Which of 13 crystals of four elements reaches a bulk modulus of 70.17 GPa, within 6.00 GPa? We answer by computing candidates in turn with MACE-MPA-0+D3(BJ) in MACE. Previous calculations provide the formation energy for all candidates. The table below collects them.

| candidate | structure | formation energy (eV/atom) |
|---|---|---|
| Cs2TaNbO6 | P4/mmm | -2.507 |
| Ca2ZrPbO6 | P4/mmm | -2.492 |
| GeSnSb4Te8 | Cm | -0.155 |
| SiGeSn2O8 | P2_1 | -2.093 |
| Bi4Te3Se2S | Pm | -0.323 |
| YSc4In2N7 | Cm | -1.414 |
| ZrTiZn2O6 | C2/m | -2.579 |
| LaAl2GaO6 | R3 | -2.966 |
| Sc2SiGeO7 | Cm | -3.077 |
| Sr2ZrPdO6 | Fm-3m | -2.540 |
| LuBiS2O | P4/nmm | -1.876 |
| Li4Sn2SO5 | Cm | -1.779 |
| PtSnSe2S2 | P2/m | -0.462 |

Earlier results for crystals of four elements show that a higher formation energy mostly goes with a lower bulk modulus. This trend guides the choice of candidates. The first candidate is Sc2SiGeO7. Its bulk modulus comes out as 147.96 GPa. The value lies above the target, so we move to a higher formation energy. Li4Sn2SO5 has -1.779 eV/atom and gives 54.17 GPa. The last two results define a straight line. It meets the target at a formation energy of roughly -2.000 eV/atom. We take SiGeSn2O8 (-2.093 eV/atom), the nearest candidate left, and obtain 213.13 GPa. A straight line through the last two results puts the target at a formation energy of about -1.811 eV/atom. Among the remaining candidates, LuBiS2O comes nearest, at -1.876 eV/atom. It gives 66.24 GPa. The search is complete after four runs, as this crystal meets the target within the tolerance.